Screening of crystals of space group I4/mmm by density of states near the Fermi level

The question addressed was which of 12 crystals of space group I4/mmm would have a density of states near the Fermi level of 0.454 states/eV per atom with a tolerance of 0.010 states/eV per atom. Calculations with vdW-DF2 in SIESTA 5.4.2 were performed on one candidate at a time. Before these calculations, the structures were relaxed with PBEsol. The candidates are listed below together with their mean atomic mass, which was known in advance.

| candidate | mean atomic mass (u) |
|---|---|
| HfCuGe | 105 |
| YAu2Si2 | 108 |
| TaGe3 | 100 |
| Hf2TiN2O | 75 |
| YCo2Si2 | 53 |
| YPd2Si2 | 72 |
| TaGa3 | 98 |
| LiHfGe | 86 |
| HfAuGe | 149 |
| HfAgGe | 120 |
| YRu2Si2 | 69 |
| YNi2Si2 | 52 |

Among crystals of space group I4/mmm, a higher mean atomic mass had been found mostly to go with a lower density of states near the Fermi level in earlier results. The search made use of this trend. Starting with LiHfGe, the calculation gave 0.357 states/eV per atom. As the value fell short of the target, the next candidate was YRu2Si2, whose mean atomic mass was lower at 69 u. The result was 0.481 states/eV per atom. By a linear estimate from the two latest results, the target corresponds to a mean atomic mass of about 73 u. The closest remaining candidate, YPd2Si2 at 72 u, yielded 0.458 states/eV per atom. This crystal matched the target of 0.454 states/eV per atom, and the search ended after three runs.